**Tuning the volume per atom of SiO2 (rutile) by biaxial strain in the (100) plane**

The study seeks the biaxial strain in the (100) plane at which SiO2 (rutile) has a volume per atom of 7.97 Å³, within 0.02 Å³. We run SevenNet-l3i5 in SevenNet 0.13.0 to find it. Runs are available at -2, -1, 0, +1 and +2 % and at no other setting.

Our first run uses +2 % and returns 8.22 Å³.
It is known that stretching a crystal usually gives it more volume. As the present result is too high, the search continues with 0 % and finds 8.04 Å³.
The last two runs define a straight line that hits the target at about -0.8 %. We calculate at the nearest available setting, -1 %, which gives 7.96 Å³.
With this the search reaches 7.97 Å³ within the tolerance and stops.